We want the mean nearest-neighbour distance of SrHfO3 (R-3) to be 2.131 Å, give or take 0.001 Å. The setting we change is the biaxial strain in the (0001) plane. Each run is a PET-OMAD-S calculation in UPET. Keep the available settings in mind. They are -1, 0, +1 and +2 %, and nothing in between.

First run: at +2 %, we get 2.141 Å. The last value was too high. Since stretching a crystal usually moves its atoms apart, the right move is toward 0 %. The result there is 2.121 Å.

Using a straight line through the last two runs, we expect the target near +1.0 %. The closest setting is +1 %, and it gives 2.130 Å. That falls within the tolerance. We are done after three runs.

The table below lists all of these runs, in the order they were made.

```
strain (%)	mean nearest-neighbour distance (Å)
2	2.141
0	2.121
1	2.130
```